Among selenium-doped crystals, one crystal with the wanted substitution energy

Calculations with r2SCAN+rVV10 in the unnamed plane-wave code are used to identify which of 11 selenium-doped crystals reaches a substitution energy of 6.4 eV, within 0.2 eV. The candidates are treated one at a time.

Earlier calculations provide the distance to the site's neighbours of each candidate, as listed below.

| candidate | crystal structure | defect | mean distance to neighbours (Å) |
|---|---|---|---|
| PbO2 | Pa-3 | Se-doped, cell of 24 atoms | 2.5983 |
| CdSiP2 | I-42d | Se-doped, cell of 32 atoms | 2.5018 |
| V2O5 | Pmmn | Se-doped, cell of 28 atoms | 2.1199 |
| SrBi2O4 | C2/m | Se-doped, cell of 28 atoms | 2.5843 |
| SiC | P6_3mc | Se-doped, cell of 48 atoms | 2.0613 |
| WN | WC type | Se-doped, cell of 36 atoms | 2.4160 |
| HgTe | zinc blende | Se-doped, cell of 32 atoms | 2.9549 |
| Y3BiO3 | C2/m | Se-doped, cell of 28 atoms | 2.7446 |
| SiSnTe | P4/nmm | Se-doped, cell of 24 atoms | 2.8505 |
| BaLiP | P-62m | Se-doped, cell of 27 atoms | 3.1239 |
| Mo4Te5S3 | Cm | Se-doped, cell of 24 atoms | 2.5484 |

Earlier results for selenium-doped crystals show that those with a larger distance to the site's neighbours mostly have a lower substitution energy, and this guides the choice among the candidates.

Calculated first, Se-doped WN has a substitution energy of 4.4 eV. The last result lies below the target, which points to a crystal with a smaller distance to the site's neighbours. Se-doped V2O5, at 2.1199 Å, produces 3.4 eV. Contrary to expectation, Se-doped V2O5 lies further from the target. The distance to the site's neighbours alone does not decide the outcome, and the search goes on. With the value below the target, Se-doped SiC is chosen for its smaller distance to the site's neighbours of 2.0613 Å. Its result is 6.4 eV. This crystal fulfils the requirement, and no further candidates need to be examined.